**Strain along [1-100] under uniaxial stress as a control on the volume per atom of S (P3_221)**

The task was to find the strain along [1-100] under uniaxial stress that brought the volume per atom of S (P3_221) to 23.98 Å³, within 0.03 Å³. Calculations were done with PBE+D3(BJ) in VASP 6.6.1. The search was limited to the settings for which runs were possible, namely -3, -1.5, 0, +1.5 and +3 %.

The first run, at 0 %, gave 23.82 Å³. Because stretching a crystal usually gives it more volume, and the value so far was too low, we moved to +3 %. It gave 24.18 Å³. Following a straight line through the previous two runs to about +1.3 %, we ran at the nearest setting, +1.5 %, and obtained 24.00 Å³. That result lay close enough to the target of 23.98 Å³, so no further runs were made.